Using HSE06 in VASP, candidates from 11 films that contain oxygen are calculated one after another until one has an ionisation energy of 6.58 eV, within 0.08 eV. The geometries come from an earlier relaxation with PBEsol. Known band gap of the candidates, from earlier calculations, is listed below.

\begin{tabular}{lrrr}
\hline
candidate & crystal structure & film & band gap (eV) \\
\hline
In2O3(0001) & R-3c & 7.2 Å & 3.1 \\
Ag6TeO6(11-20) & R-3 & 10.3 Å & 1.4 \\
Ta2FeO6(100) & P4\_2/mnm & 4.8 Å & 2.1 \\
Hf2Ti2SeO7(100) & – & 8 Å, Se at the surface & 3.9 \\
AgIO4(100) & I-42m & 7.8 Å & 1.5 \\
SiGeN2O(001) & P2\_1 & 19.2 Å & 4.3 \\
ZrHfO4(010) & P2\_1/m & 5.4 Å & 4.6 \\
Mg2ZnO3(10-10) & P-3m1 & 10.4 Å & 1.2 \\
CdO(110) & rock salt & 6.7 Å & 0.6 \\
AlIn2Cu3O6(100) & – & 14 Å, O at the surface & 1.3 \\
RbTcO4(001) & I4\_1/a & 13.1 Å & 4.9 \\
\hline
\end{tabular}

Guide for films that contain oxygen, from earlier results: a larger band gap mostly comes with a higher ionisation energy.

For Ag6TeO6(11-20), the first candidate, the result is 5.72 eV. The result falls short, so the search moves to a larger band gap: In2O3(0001) (3.1 eV) yields 7.80 eV. The last two results, on a straight line, call for a band gap near 2.1 eV. Ta2FeO6(100) comes closest with 2.1 eV and gives 6.63 eV. That matches the target of 6.58 eV, so this is the crystal sought. The search ends after three runs.